Adjusting strain along [110] under uniaxial stress to reach a target density in AlCo (CsCl type)

Calculations with r2SCAN in the unnamed plane-wave code are used to find at which strain along [110] under uniaxial stress the density of AlCo (CsCl type) equals 6.329 g/cm³, within 0.006 g/cm³. Calculations are available only at 0, +0.75, +1.5 and +2.25 %.

The first run, at 0 %, gives 6.340 g/cm³.

The value found up to this point is too high. Stretching a crystal usually lowers its density, so the search moves to +1.5 %, where the result is 6.282 g/cm³.

Since the target falls between the values at 0 % and +1.5 %, a run is made at +0.75 %, which lies in between. It gives 6.311 g/cm³.

No available setting meets the target of 6.329 g/cm³. Its value lies between the results for the neighbouring settings 0 % and +0.75 %, but both miss the tolerance. The nearest is 0 %, at 6.340 g/cm³, and a linear interpolation places the target at about +0.28 %.